Question: at what biaxial strain in the (0001) plane is the strain normal to the plane of Si7Sn (R3m) equal to 0.881 %, within 0.100 %? Method: PET-OMAD-S calculations with UPET 0.3.1. The choice is limited to -2, -1, +1 and +2 %, the only settings at which runs can be made.

A first run at +2 % gives −1.104 %. The value is too low. Since a crystal that is stretched in a plane usually gets thinner across it, the next setting to try is +1 %, which gives −0.565 %. Draw a straight line through the last two results: it hits the target near −1.7 %. The nearest setting we can use is −2 %, and it gives 1.212 %. A straight line through the last two runs reaches the target at about −1.4 %. The nearest available setting is −1 %, which gives 0.588 %. Neither −2 % nor −1 % lands within the tolerance, although their results lie on either side of 0.881 %. Of the two, −1 % comes closest, with 0.588 %. Linear interpolation suggests the target would be met at about −1.5 %.